**A target maximum zone-centre phonon frequency without LO shift among crystals that contain iron**

Task: among 12 crystals that contain iron, find one whose maximum zone-centre phonon frequency without LO shift is 213.76 cm⁻¹, within 20.00 cm⁻¹. Candidates are computed one after another. We use PET-OMat-S in UPET.

The mean nearest-neighbour distance of every candidate is known from earlier calculations. It is shown below.

| candidate | mean nearest-neighbour distance (Å) |
|---|---|
| Y2AlFeO6 (P4/mmm) | 2.02 |
| Fe4CoNi2 (R-3m) | 2.42 |
| La3Fe4Ru4B6 (Fmm2) | 2.25 |
| Fe3Co3Ni2 (Pmmm) | 2.48 |
| Mn3Fe2Pt3 (P-4m2) | 2.65 |
| Fe2CoPd (R3m) | 2.52 |
| Fe5Co4Ni (P4/mmm) | 2.46 |
| MnFeNi3Cu3 (P-4m2) | 2.53 |
| Fe3SeO6 (R3) | 1.96 |
| FePdPt2 (Pmmm) | 2.67 |
| Fe5Co3Ni2 (P4/mmm) | 2.46 |
| FeCoNi6 (Fm-3m) | 2.49 |

For crystals that contain iron, mean nearest-neighbour distances and maximum zone-centre phonon frequencies without LO shift mostly move in opposite directions in earlier results. So a larger mean nearest-neighbour distance points to a lower maximum zone-centre phonon frequency without LO shift. The choice follows this rule. The first candidate is Fe3SeO6. Its maximum zone-centre phonon frequency without LO shift comes out as 641.62 cm⁻¹. This is too high. So a crystal with a larger mean nearest-neighbour distance comes next. That is Fe4CoNi2, with a mean nearest-neighbour distance of 2.42 Å. It gives 260.84 cm⁻¹. A linear estimate asks for a mean nearest-neighbour distance of about 2.48 Å. Of the remaining crystals, Fe3Co3Ni2 is nearest, with 2.48 Å. This gives 285.39 cm⁻¹. The value for Fe3Co3Ni2 moved further from the target. The tendency with mean nearest-neighbour distance does not hold here. The search proceeds. Since the value lies above the target, we move to a larger mean nearest-neighbour distance and take MnFeNi3Cu3, at 2.53 Å. It yields 266.90 cm⁻¹. The linear estimate from the last two results is a mean nearest-neighbour distance of about 2.67 Å. The closest remaining candidate is FePdPt2, with 2.67 Å. Its result is 215.08 cm⁻¹. That is the crystal we wanted. The search took five runs.